This section searches for the pressure that gives PtRuS4 (Cmmm) a volume per atom of 17.32 Å³, within 0.06 Å³, using PBE in CP2K. The available settings are 0, 3, 6 and 9 GPa. Calculations at any other setting cannot be requested.

We start at 0 GPa and obtain 18.26 Å³. The next run uses 3 GPa. It was chosen because the value so far is too high and because pressure lowers the volume per atom. The result is 17.86 Å³. The linear estimate from the last two runs is about 7.0 GPa, so the next run is at 6 GPa, the nearest available setting. It gives 17.50 Å³. The result moved toward the target without reaching it, so the next run goes further, to 9 GPa, and gives 17.18 Å³. At this point the search has run out of settings to try. The results for 6 GPa and 9 GPa, which sit next to each other, lie on either side of 17.32 Å³, but both fall outside the tolerance. We report 9 GPa as the closest, with 17.18 Å³, and note that linear interpolation would place the target near 7.7 GPa.